I search for the share of O replaced by N that gives ZrHf3O8 (Pmm2) a lattice parameter b of 7.1411 Å (tolerance 0.0050 Å), calculating with PBEsol in the unnamed code. I can only run the calculations at 0, 3.12, 6.25 and 12.5 %.

The first setting I try is 3.12 %. Result: 7.1544 Å.

Too high. With a single run I cannot tell the direction, so I make a second run at 0 %, which gives 7.1423 Å.

This is close enough to 7.1411 Å, and the search ends.